### The biaxial strain in the (001) plane at which SiGe5N8 (Pm) reaches the wanted density

Our aim was to tune the biaxial strain in the (001) plane until the density of SiGe5N8 (Pm) came within 0.009 g/cm³ of 4.876 g/cm³. All runs were done in VASP with PBEsol. Only the settings -1.5, -0.75, 0, +0.75 and +1.5 % were possible for the runs.

The first run, at +0.75 %, gives 4.920 g/cm³. Our current value is too high. From physics we expect that stretching a crystal usually lowers its density. Following that, we chose +1.5 %, and it gave 4.878 g/cm³. That lies within the tolerance of the target, so no more runs are needed.